Calculations with PET-MAD-S 1.6+D3(BJ) in UPET 0.3.1 were run to find the share of Cl replaced by Br that brings the maximum zone-centre vibration frequency of CdCl2 (R-3m) to 163.7 cm⁻¹, within 4.0 cm⁻¹. Only the following settings are available for the runs: 0, 33.3, 50, 83.3 and 100 %.

With the first setting, 0 %, the value is 235.1 cm⁻¹. A value that is too high, from a first run at an extreme setting, leaves settings on one side only. Next in line was 33.3 %, which gave 222.3 cm⁻¹. Still short of the target after a step in the right direction, the search moves on to 83.3 %, which gives 200.9 cm⁻¹. Since the last step did not go far enough, 100 % is tried next, giving 162.5 cm⁻¹. That is close enough to 163.7 cm⁻¹, so the search stops after four runs.